We searched 16 crystals of space group I4mm for a crystal whose band gap equals 3.8 eV to within 0.1 eV, calculating one candidate at a time with PBE0@PBE in GPAW 26.7.0. All crystal structures had been relaxed with PBE before these calculations. The mean atomic mass was already known for every candidate and is listed below.

```
candidate      mean atomic mass (u)
In4Tl4IBr4Cl3                114.35
CaYAlO4                       31.42
Rb6PbO5                       66.67
CaYGaO4                       37.53
In4Tl4I3Br4Cl                125.79
RbKHgO2                       71.43
SrLaInO4                      57.91
TaNbO5                        50.55
TaSbO5                        54.67
Cs2InBiBrCl5                  84.68
Na6PbO5                       35.43
BaLaGaO4                      58.57
BaLaInO4                      65.01
CaLaAlO4                      38.57
Ba3CaCl4F4                    55.82
Cs2CdCl3F                     71.94
```

The choice was guided by earlier results for crystals of space group I4mm, in which a higher mean atomic mass mostly went with a smaller band gap.

A first calculation for CaYGaO4 yielded a band gap of 6.3 eV. The value was above the target. A crystal with a higher mean atomic mass, Cs2InBiBrCl5 at 84.68 u, was calculated next and yielded 2.5 eV. Fitting a straight line to the last two points gave a mean atomic mass of roughly 68.55 u for the target. The candidate nearest to this, Rb6PbO5 (66.67 u), gave 3.2 eV. From the last two results, a straight line indicated a mean atomic mass of about 51.23 u. Of the crystals not yet calculated, TaNbO5 (50.55 u) was closest and gave 3.8 eV. This crystal met the requirement, and the search ended after four runs.